**The share of Cd replaced by Co at which CdO (rock salt) attains a chosen density**

The aim here is to find the share of Cd replaced by Co at which CdO (rock salt) has a density of 8.159 g/cm³ to within 0.060 g/cm³. We address this with PBEsol in VASP. Runs are available at 0, 25, 50, 75 and 100 % and at no other settings.

Beginning at 50 %, we find 7.444 g/cm³.

That falls short of the target. To find out which way the setting should move, we ran a second calculation at 75 %, which gives 7.119 g/cm³.

That step moved away from the target, so we turned around and tried 0 %, which yields 8.179 g/cm³.

That result lies within the tolerance, and no further runs were needed. The search took three runs in total.

For exactly 8.159 g/cm³, interpolating between the runs gives a setting of about 1.4 %.

The table below lists all of the runs described above, in the order in which they were carried out.

| share replaced (%) | density (g/cm³) |
|---|---|
| 50 | 7.444 |
| 75 | 7.119 |
| 0 | 8.179 |